Search over biaxial strain in the (001) plane for a chosen mean nearest-neighbour distance of SiGe (Cm)

At which biaxial strain in the (001) plane does the mean nearest-neighbour distance of SiGe (Cm) come to 2.4109 Å, within 0.0002 Å? This was answered with CHGNet 0.3.0 calculations in the chgnet package. Runs were possible only at -1.6, -0.8, 0, +0.8 and +1.6 %.

At 0 %, the first run gave 2.4066 Å.

The last value came out too low. As stretching a crystal usually moves its atoms apart, the appropriate side was clear, and +0.8 % produced 2.4103 Å.

The result moved toward the target but fell short. A run further on, at +1.6 %, gave 2.4109 Å.

The result fell inside the tolerance, so no further runs were made. The search took three runs.